The Poisson's ratio of Ge2N2O (Cmc2_1) should come to 0.37 (tolerance 0.01). The share of Ge replaced by Ti is varied, and each setting is calculated with PBEsol in the unnamed code. The available settings are 25, 50, 75 and 100 %, and no others can be run.

Starting at 50 %, the calculation gives 0.30. The value is below the target. To learn the direction, 75 % is tried next and gives 0.35. Moving further in the same direction, to 100 %, gives 0.38. That is within the tolerance of the target, so the search stops here. Between the runs, the exact value of 0.37 would be hit at roughly 91.7 %.